Dependence of the maximum zone-centre phonon frequency without LO shift of WS2 (P6_3/mmc) on biaxial strain in the (0001) plane

For WS2 (P6_3/mmc), the biaxial strain in the (0001) plane is sought that gives a maximum zone-centre phonon frequency without LO shift of 429.51 cm⁻¹ to within 0.80 cm⁻¹. Each setting is evaluated with PET-OMat-S+D3(BJ) in UPET 0.3.1. Runs can be carried out at -2, -1, 0, +1 and +2 %, and at no other settings.

The first run, at 0 %, gives 436.09 cm⁻¹. This is above the target, and a single run does not show in which direction to move, so a second run is made at -1 %. It gives 441.64 cm⁻¹. Drawing a straight line through the two most recent results puts the target near +1.2 %. The closest setting that can be used, +1 %, yields 432.42 cm⁻¹. According to a linear estimate from the last two runs, the target lies at about +1.6 %. A run at the nearest available setting, +2 %, gives 429.51 cm⁻¹. In total four runs were needed, as this result falls within the tolerance.